Which of 8 crystals of space group Pm-3m has a density of 4.953 g/cm³, within 0.200 g/cm³? To find out, we calculate the density with AM05+U in VASP for one candidate after another. For all candidates the mean atomic mass is already known. It is listed here.

| candidate | mean atomic mass (u) |
|---|---|
| BaSr3O4 | 58 |
| Y3InN | 79 |
| Co3InN | 61 |
| Sc3InN | 53 |
| Sr3CaO4 | 46 |
| InNi3N | 61 |
| Sr3NiO4 | 48 |
| Sr3PbO4 | 67 |

We rely on a trend seen in earlier results for crystals of space group Pm-3m. Those with a higher mean atomic mass mostly have a higher density.

1. We start with Sr3PbO4. Its density is 6.464 g/cm³.
2. The value is too high, which points to a lower mean atomic mass. The next choice, BaSr3O4 at 58 u, yields 5.312 g/cm³.
3. From a linear estimate based on the last two results, the target should lie at a mean atomic mass of roughly 55 u. We take Sc3InN, whose mean atomic mass of 53 u is nearest, and get 5.063 g/cm³.

So this is the crystal that was looked for, and no further candidates need to be checked.